### Matching the mean nearest-neighbour distance of ReWSe2S2 (Pm) to a target by changing the share of Se replaced by Te

This section finds the share of Se replaced by Te that gives ReWSe2S2 (Pm) a mean nearest-neighbour distance of 2.480 Å. The tolerance is 0.003 Å. PBE+D3(BJ) calculations in VASP are used. Calculations can be done at 0, 25, 50, 75 and 100 % only.

First run: 100 %, giving 2.498 Å.
The search started at an end of the range. That result is too high. The remaining settings all lie on one side. We run 50 % next and obtain 2.470 Å.
From a straight line through the last two points, the target lies at about 68 %. The run at 75 % gives 2.480 Å.
The target is met within the tolerance, and the search is complete.